Search for the thickness of a film with (100) faces that yields a specified minimum direct gap in Cd4HgTe5 (I-4)

Runs at different values of the thickness of a film with (100) faces were performed with PBE0@PBE in GPAW 26.7.0 in order to bring the minimum direct gap of Cd4HgTe5 (I-4) to 3.15 eV, within 0.06 eV. Prior to these calculations, all structures had been relaxed with PBEsol. The set of settings for which runs are possible is limited to 5.1, 10.3, 15.4 and 20.5 Å.

At 20.5 Å, a value of 1.97 eV is obtained. A value that was too low was obtained at the extreme setting used first, so that only one side of the range was left to be searched. The calculation with 10.3 Å gave 2.37 eV. The previous step went in the right direction but not far enough. The next calculation is therefore performed further on, at 5.1 Å, and gives 3.12 eV. Since the deviation from 3.15 eV is within the tolerance, this setting was accepted and the search was terminated after three runs.